Which of 8 crystals of space group P2 that contain silicon has a density of 4.65 g/cm³, within 0.09 g/cm³? To answer this, the density is calculated with r2SCAN in VASP 6.6.1 for one candidate after another. The table below lists the mean atomic mass of each candidate, which is already known.

```
candidate,mean atomic mass (u)
ZrTiV4Si12,37.8
Ti3WSi5Ge3,57.1
Hf3WSi5Ge3,89.8
Ca2AgAu3Si2S8,68.2
Zr3WSi5Ge3,68.0
SiGe3O8,31.2
HfTiSi2O8,34.2
TiSiGeO6,27.2
```

For crystals of space group P2 that contain silicon, earlier results indicate that the density is mostly higher where the mean atomic mass is higher. The choice of candidates follows this trend.

First, Zr3WSi5Ge3 is calculated, giving 6.95 g/cm³. The result is above the target. We therefore move to a crystal with a lower mean atomic mass, namely ZrTiV4Si12 (37.8 u), which gives 4.67 g/cm³. That value is close enough to 4.65 g/cm³, so this crystal is the one sought, found after two runs.